Here we search 9 crystals of space group R3m for one with a band gap of 1.8 eV, accepting a deviation of 0.1 eV. The calculations, made one candidate at a time, use WC in GPAW. It should be mentioned that the crystal structures were taken from an earlier relaxation with r2SCAN. To guide the search we use the mean atomic mass, which is known for each candidate and shown in the following table.

| candidate | mean atomic mass (u) |
|---|---|
| HfSiSn2O8 | 47.67 |
| Ni2SeS | 57.10 |
| ZrTiSn2O6 | 47.25 |
| HfTaSiC | 99.88 |
| MgHgTeSe | 107.87 |
| Cd2PCl | 72.81 |
| SiGeSn2O8 | 38.84 |
| TiTaC | 80.28 |
| GaInAsP | 72.61 |

Within crystals of space group R3m, earlier results show that the band gap is mostly smaller when the mean atomic mass is higher. This observation guides the choice that follows. Our starting candidate is HfSiSn2O8, whose band gap is found to be 2.8 eV. The result lies above the target. We therefore turn to Cd2PCl, which has a higher mean atomic mass of 72.81 u, and obtain 0.0 eV. A straight line through the last two results places the target at a mean atomic mass of about 56.65 u. Of the remaining candidates, Ni2SeS comes nearest, with 57.10 u, and it gives 0.0 eV. After three runs, the search can be brought to a close. The results so far, read together with the guiding rule, place the mean atomic mass of the wanted crystal between 47.67 u and 57.10 u. None of the candidates not yet tried lies in this interval. The nearest value obtained was that of HfSiSn2O8, at 2.8 eV.